Among 11 crystals that contain ruthenium, which one has a formation energy of -0.6578 eV/atom, within 0.0500 eV/atom? To answer this, we calculate the formation energy with PBEsol in SIESTA 5.4.2, one candidate after another. For each candidate, the volume per atom has already been calculated. We collect these values here.

| candidate | volume per atom (Å³) |
|---|---|
| TaAlNiRu (P4mm) | 13.85 |
| LaRu3As2 (P6/mmm) | 17.37 |
| Nb3RuCN2 (I4mm) | 11.62 |
| Li2AlRu (F-43m) | 13.26 |
| KRu2BiO6 (P4/mmm) | 11.98 |
| TiAlRhRu (P4mm) | 13.81 |
| Ti2RuBiO6 (R3) | 11.38 |
| CoNiRuSi6 (P3m1) | 13.52 |
| Al3Ru2 (I4/mmm) | 13.57 |
| TiFe2RuO6 (R3) | 10.09 |
| TiNbRu2 (Heusler) | 14.92 |

Among crystals that contain ruthenium, a larger volume per atom mostly goes with a higher formation energy. We use this to guide the search.

The first candidate is Ti2RuBiO6. Its formation energy comes out as -2.0646 eV/atom.

This is too low. The next candidate should have a larger volume per atom. We take TiNbRu2, with a volume per atom of 14.92 Å³. It gives -0.4703 eV/atom.

The last two results define a straight line. It reaches the target at a volume per atom of about 14.50 Å³. Among those left, TaAlNiRu is closest, at 13.85 Å³, and gives -0.4400 eV/atom.

The result for TaAlNiRu moved away from the target, against the rule of thumb. The volume per atom is not all that counts. The search continues. With the value too high, Li2AlRu is tried next for its smaller volume per atom of 13.26 Å³. Result: -0.1196 eV/atom.

Against expectation, Li2AlRu moved away from the target. The volume per atom is a useful guide, but not a complete one. We proceed. Being above the target, this result points to a crystal with a smaller volume per atom. Nb3RuCN2, whose volume per atom is 11.62 Å³, gives -0.6913 eV/atom.

This is the crystal we were looking for.